### The lattice parameter c of MoTeS (R3m) as a function of share of S replaced by As

The question here: at what share of S replaced by As does the lattice parameter c of MoTeS (R3m) reach 19.22 Å, within 0.02 Å? We answer it with rVV10 calculations in the unnamed code. Keep in mind that the runs are limited to 0, 8.33, 14.29 and 25 %.

Our first calculation is at 0 %, and it gives 19.65 Å. We started at the edge of the range and landed too high. From here the search can only go one way, so we try 8.33 %. This gives 19.42 Å.

A straight line through the last two runs reaches the target at about 15.6 %. The nearest available setting is 14.29 %, and it gives 19.33 Å. Drawing a straight line through the last two results, we expect the target at about 21.6 %. At 25 %, the nearest setting we can use, the result is 19.23 Å. This lands close enough to 19.22 Å, and we stop.